Which of 15 films with (10-10) faces has a surface energy of 3.034 J/m², within 0.070 J/m²? The surface energy is calculated with EAM in LAMMPS 22 Jul 2025, one candidate at a time.

For each candidate, the mean nearest-neighbour distance is already known from earlier calculations and is given below.

```
candidate,crystal structure,film,mean nearest-neighbour distance (Å)
CuPt(10-10),R-3m,4.7 Å,2.511
W2Mo(10-10),P-3m1,7.7 Å,2.668
Zr(10-10),hcp,8.3 Å,3.122
Fe3Co3NiPd2(10-10),P31m,11.5 Å,2.495
Al2Co(10-10),P-3m1,4.8 Å,2.493
NiPt(10-10),R-3m,5.4 Å,2.512
Ni2Cu7(10-10),P-31m,11.2 Å,2.511
MgAl(10-10),R-3m,5.3 Å,2.847
AuPd(10-10),R-3m,5.7 Å,2.711
AuPt(10-10),R-3m,5.8 Å,2.720
Ni(10-10),hcp,10.6 Å,2.461
Al2Cu(10-10),P-3m1,14.7 Å,2.616
Ag2Pd7(10-10),P-31m,8.3 Å,2.688
Al3Ni2(10-10),P-3m1,10.5 Å,2.417
Ni2Pd(10-10),CdI2 type,4.6 Å,2.462
```

Since earlier results for films with (10-10) faces show that those with a larger mean nearest-neighbour distance mostly have a lower surface energy, the mean nearest-neighbour distance of each candidate offered a guide to where its surface energy would lie.

Starting with Zr(10-10), the calculation gives 1.539 J/m².

This is too low, so a crystal with a smaller mean nearest-neighbour distance is next: W2Mo(10-10), whose mean nearest-neighbour distance is 2.668 Å. It gives 2.986 J/m².

This matches the target of 3.034 J/m², so the search stops with this crystal.